For Ta2NbVC4 (Pmm2), which strain along [100] under uniaxial stress gives a volume per atom of 10.617 Å³? A result within 0.006 Å³ counts. We find out with r2SCAN in GPAW. Pick from -2.25, -1.5, -0.75 and 0 %. Those are the only settings we can run.

Our first setting is -0.75 %. It gives 10.657 Å³.

The last value was too high. Since stretching a crystal usually gives it more volume, the right move is toward -1.5 %. The result there is 10.615 Å³.

That is within the tolerance, so the search stops here.

To hit exactly 10.617 Å³, interpolation between the runs suggests about -1.464 %.